**Finding the biaxial strain in the (001) plane that gives InCuAgIr (Pmmm) a target volume per atom**

For InCuAgIr (Pmmm), the biaxial strain in the (001) plane is varied until the volume per atom comes to 15.2 Å³ within 0.1 Å³. Runs use UPET 0.3.1 with PET-MAD-S 1.6. Runs are possible only at -2.25, -1.5, -0.75 and 0 %.

Starting at -1.5 %, the result is 15.4 Å³. With the value too high, the search moves toward -2.25 % because stretching a crystal usually gives it more volume. That run gives 15.2 Å³. The result lies within the tolerance of the target, and the search stops after two runs.